The mean nearest-neighbour distance of Ti4H5 (P-42m) as a function of biaxial strain in the (001) plane

At which biaxial strain in the (001) plane does the mean nearest-neighbour distance of Ti4H5 (P-42m) come to 1.8706 Å, within 0.0010 Å? I answered this with PBE calculations in VASP. Runs can be done at -3, -1.5, 0, +1.5 and +3 % and at no other setting.

The first run, at 0 %, gave 1.8826 Å. The current value is too high. Stretching a crystal usually moves its atoms apart, so I chose -3 % as the next setting. It gave 1.8706 Å. Since this lies within the tolerance, no further runs were needed. The search took two runs in total.